Calculations with PET-OMat-S in UPET 0.3.1 seek the biaxial strain in the (0001) plane at which the density of Ni3Ir3Si2Ge (P-6) equals 12.748 g/cm³, within 0.010 g/cm³. Calculations are available only at -2.25, -1.5, -0.75 and 0 %.

The first run, at −1.5 %, gives 12.900 g/cm³. The last result was too high. In general, stretching a crystal usually lowers its density. This led to −0.75 % as the next setting, with a result of 12.822 g/cm³. By a linear estimate, the target lies at about −0.04 %. The run is made at 0 %, the nearest possible setting. It yields 12.749 g/cm³. This is close enough to the target. The search took three runs in all.